This section asks which of 12 crystals of space group P3m1 that contain sulfur reaches a minimum direct gap of 2.6 eV, to within 0.1 eV. Candidates are calculated one by one with WC in GPAW. The structures were not relaxed at the level used here. They were relaxed beforehand with PBEsol. The mean atomic mass of each candidate is already known and listed below.

```
candidate    mean atomic mass (u)
Mg2HgS3                      57.6
ZnHgPbS3                     94.9
Mg6SeS5                      32.1
Mg2Zn2SeS3                   44.3
CdSnPbS3                     89.1
Cd2HgS3                      86.9
Zn2Pb2SeS3                   90.0
Pb3TeSeS                    143.4
Be2HgS3                      52.5
Zn2TeS                       72.6
Mg3HgTe2SeS                  80.0
Mg3Cd3SeS5                   54.1
```

For crystals of space group P3m1 that contain sulfur, earlier results link mean atomic mass and minimum direct gap. Those with a higher mean atomic mass mostly have a smaller minimum direct gap. This relation guides the choice.

Mg2HgS3 is calculated first. The result is 1.0 eV. Since the result is too low, Mg6SeS5 is chosen next for its lower mean atomic mass of 32.1 u. It yields 2.6 eV. With this result, the target of 2.6 eV is met within the tolerance. The crystal sought has thus been found.